### Tuning the density of states near the Fermi level of V2GeO (Cmmm) by pressure

Question: at which pressure does the density of states near the Fermi level of V2GeO (Cmmm) reach 0.625 states/eV per atom, within 0.009 states/eV per atom? Calculations with LDA in CP2K 2026.2 are used to answer it. Relaxation of the crystal structures had been carried out with PBEsol beforehand. Only the following settings can be checked: 0, 4, 8, 12 and 16 GPa.

A first calculation at 0 GPa returns 0.734 states/eV per atom. The first run used the setting at one end of the range, and its value came out too high. Only settings on one side remain, so 8 GPa is next. It gives 0.627 states/eV per atom. That is within tolerance of the target, so the search stops here.